Among 11 crystals of space group P-43m, I looked for one with an elastic constant C44 of 31.8 GPa (within 3.0 GPa), calculating candidates one by one with PBE in GPAW. For each candidate, the formation energy from earlier calculations is as follows.

| candidate | formation energy (eV/atom) |
|---|---|
| Cs4SnS4 | -1.00 |
| Si5Sn3 | 0.14 |
| In4Sb3As | -0.15 |
| NaSrIn3P4 | -0.32 |
| Ge5C3 | 0.60 |
| In4AsP3 | -0.25 |
| Al4As3P | -0.52 |
| Rb4SnS4 | -0.96 |
| Y4P2Se3 | -1.23 |
| Si7Ge | 0.01 |
| K4SnS4 | -0.97 |

As a guide, earlier results for crystals of space group P-43m suggest that a higher formation energy usually goes with a higher elastic constant C44, and candidates are chosen on that basis.

For the first candidate, Cs4SnS4, the elastic constant C44 comes out as 4.1 GPa.

That is too low, so the next candidate should have a higher formation energy: Al4As3P, at -0.52 eV/atom. It gave 53.1 GPa.

That is too high, so the next candidate should have a lower formation energy: Rb4SnS4, at -0.96 eV/atom. It gave 5.2 GPa.

I have to report that the search did not turn up the crystal. From the data collected so far, and following the selection rule, its formation energy ought to lie between -0.96 eV/atom and -0.52 eV/atom. No candidate that has not yet been tried sits in that window. For reference, the closest result was 53.1 GPa for Al4As3P.